### Finding the biaxial strain in the plane normal to [001] at which InSb (zinc blende) reaches a set pressure

Problem: at which biaxial strain in the plane normal to [001] does the pressure of InSb (zinc blende) reach −0.9 GPa, within 0.1 GPa? Calculations with PBEsol in the unnamed plane-wave code answer this. Runs can be done only at -3, -2.5, -2, -1.5, -1, -0.5, +1, +2 and +2.5 %.

Run one is made at −3 % and gives 1.3 GPa. So far the result is too high, and stretching a crystal lowers the pressure in it. This points to −1.5 % as the next setting. It gives 0.6 GPa. From the last two runs, a linear estimate gives about +1.71 %. Of the settings available, +2 % is nearest: −0.7 GPa. A straight line through the last two runs reaches the target at about +2.54 %. The nearest available setting is +2.5 %, which gives −0.9 GPa. That result is close enough to the target of −0.9 GPa, and the search stops after four runs.